# The effective hole mass of crystals that contain gallium and the choice of a candidate

Among 13 crystals that contain gallium, a crystal is sought whose effective hole mass is 0.74 mₑ, within 0.03 mₑ. Each candidate is calculated in turn with LDA, using CP2K.

The minimum direct gap of every candidate is known from previous calculations and is tabulated as follows.

```
candidate,structure,minimum direct gap (eV)
GaS,R-3m,1.40
GaB2P3,Imm2,0.65
Rb2GaInSe4,I-42m,1.86
AlGaAg2Se4,I-4,0.57
Ga3BP4,R3m,0.80
Al2GaInSb4,Pmm2,0.61
AlGa2InO6,Cm,2.28
Ga2InP3,Cm,1.01
ZnGa2S4,I-4,2.26
AlGaBN3,P3m1,3.57
GaInSe2,P-3m1,0.34
AlGa2InSe6,Cm,1.04
VGaO4,Cmmm,0.37
```

For crystals that contain gallium, previous results indicate that the effective hole mass is mostly larger where the minimum direct gap is larger. Candidates are chosen accordingly.

For the first candidate, GaB2P3, the effective hole mass is found to be 0.27 mₑ.

Since the result is too low, Rb2GaInSe4 is chosen next for its larger minimum direct gap of 1.86 eV. The result is 0.53 mₑ.

The result falls short of the target, so the search turns to a larger minimum direct gap. With AlGa2InO6, whose minimum direct gap is 2.28 eV, the value is 0.76 mₑ.

The crystal therefore meets the requirement, and the search stops after three runs.